Here the search runs over 11 crystals that contain sulfur, seeking a Young's modulus of 51 GPa within 3 GPa. We compute one candidate at a time, with PET-MAD-S 1.6 in UPET. For reference, the table below lists the volume per atom of every candidate, taken from earlier calculations.

```
candidate,structure,volume per atom (Å³)
PtReTe2S2,Imm2,23.855
Lu2SeS,P4/mmm,20.755
CaGe3Se2S2,P4/mmm,22.435
GaCuTeS,Aem2,22.867
WSnTe2S2,Imm2,28.075
AlPbS2F,P4/mmm,17.556
Cd3Se2S,Immm,22.000
MgZn2Cd3S6,P3m1,22.928
Pb2SeS,Fd-3m,28.130
Cu3SbS4,Amm2,18.689
Zn6Se5S,Cm,22.243
```

In earlier results for crystals that contain sulfur, candidates with a larger volume per atom have mostly had a lower Young's modulus, which points the search in a useful direction. For the first candidate, PtReTe2S2, the calculation gives 39 GPa. To bring the value up, we pick GaCuTeS, whose volume per atom of 22.867 Å³ is smaller. This yields 72 GPa. The linear estimate from the last two results places the target near a volume per atom of 23.496 Å³. The closest remaining candidate is MgZn2Cd3S6, at 22.928 Å³, which yields 55 GPa. It is worth recording where this search finishes. The bounds on the volume per atom are 22.928 Å³ and 23.855 Å³, fixed by the results so far and by the guiding rule, and no untried crystal falls between them. The best we managed was 55 GPa, for MgZn2Cd3S6, after three runs in total.